At which pressure does the density of SeC2S2N2 (Pnma) reach 2.570 g/cm³? We allow a tolerance of 0.010 g/cm³ and find the answer with r2SCAN+D3(BJ) calculations in the unnamed code. To answer this, we work with a short list of settings: 0, 0.5, 1 and 1.5 GPa. No other settings can be used for the runs.

To start, we run the calculation at 0 GPa. It gives 2.410 g/cm³.
Let us use what we know from physics. The current value is too low, and pressure raises the density. That points us toward 1 GPa, and the calculation gives 2.569 g/cm³.
This is within the tolerance, so we stop. In total the search needed two runs.